Among 12 films that contain aluminium, which one has an ionisation energy of 5.2 eV, within 0.1 eV? We calculate the ionisation energy one candidate at a time with HSEsol in VASP. The crystal structures were relaxed beforehand with PBE, and these calculations start from those structures.

The earlier calculations give us the band gap of every candidate, as the table shows:

```json
[
  {"candidate": "Al2InP2N(11-20)", "crystal structure": "P3m1", "film": "7.5 Å", "band gap (eV)": 1.86},
  {"candidate": "Al3As2P(11-20)", "crystal structure": "P3m1", "film": "4.0 Å", "band gap (eV)": 2.76},
  {"candidate": "AlGaSbAs(11-20)", "crystal structure": "P3m1", "film": "8.5 Å", "band gap (eV)": 1.73},
  {"candidate": "Al3InSb2P2(010)", "crystal structure": "Cm", "film": "6.3 Å", "band gap (eV)": 0.91},
  {"candidate": "Al2CS(11-20)", "crystal structure": "R3m", "film": "6.9 Å", "band gap (eV)": 1.88},
  {"candidate": "Al5As4P(11-20)", "crystal structure": "R3m", "film": "8.0 Å", "band gap (eV)": 1.84},
  {"candidate": "AlP(110)", "crystal structure": "zinc blende", "film": "7.8 Å", "band gap (eV)": 2.11},
  {"candidate": "GaAlAs2(11-20)", "crystal structure": "R3m", "film": "10.2 Å", "band gap (eV)": 1.40},
  {"candidate": "Al2InAs3(010)", "crystal structure": "Imm2", "film": "18.7 Å", "band gap (eV)": 1.46},
  {"candidate": "AlGa2Sb3(100)", "crystal structure": "Imm2", "film": "6.6 Å", "band gap (eV)": 0.68},
  {"candidate": "Al2AsP(11-20)", "crystal structure": "P3m1", "film": "6.0 Å", "band gap (eV)": 1.75},
  {"candidate": "AlB2P3(11-20)", "crystal structure": "P3m1", "film": "3.4 Å", "band gap (eV)": 2.26}
]
```

Among earlier results for films that contain aluminium, those with a larger band gap mostly have a higher ionisation energy, so that is what guides the choice here. Our first pick is Al5As4P(11-20). It comes out at 5.9 eV. The result is too high, so a crystal with a smaller band gap comes next: AlGa2Sb3(100), with a band gap of 0.68 eV. It gives 5.2 eV. This is the one we wanted, and the search ends after two runs.